Finding the biaxial strain in the (0001) plane that gives ZrNbN2 (P-6m2) a chosen density

Target: a density of 7.62 g/cm³ for ZrNbN2 (P-6m2), within 0.01 g/cm³. The setting to vary is the biaxial strain in the (0001) plane. All runs use MACE-MPA-0 in MACE 0.3.16. Settings are fixed in advance. They are -1, -0.5, 0, +0.5 and +1 %, and runs are possible at these only.

A first calculation at −0.5 % gives 7.77 g/cm³.
The value so far is too high. It is known that stretching a crystal usually lowers its density. The next setting is therefore +0.5 %. It gives 7.67 g/cm³.
The last two runs define a straight line. It meets the target near +1.00 %. The run is made at +1 %, the nearest setting, and gives 7.62 g/cm³.
The target is met. The search ends here, after three runs.